For B2SbN (P3m1), the biaxial strain in the (0001) plane is sought at which the volume per atom comes to 12.828 Å³ (within 0.030 Å³). Calculations with PBE in SIESTA were used for this. Runs can only be performed at the following settings: -1, 0, +1 and +2 %.

The initial run was done at 0 % and yields 12.392 Å³. The value so far is too low. Since stretching a crystal usually gives it more volume, the next run uses +2 %, which gives 12.824 Å³. The target of 12.828 Å³ is thus met within tolerance, and the search stops here.